At which share of Pd replaced by Cu does the Poisson's ratio of Pd (fcc) reach 0.3764, within 0.0030? We answer this with PET-OMAD-S calculations in UPET. The workflow accepts only 0, 25, 50, 75 and 100 % as settings, so the answer has to come from this list.

The first run, at 0 %, gives 0.4254.

Our first run sits at an extreme setting, and its value comes out too high. Only settings on one side remain, so we try 25 % next, which gives 0.3768. This lies within the tolerance, so the search stops here after two runs.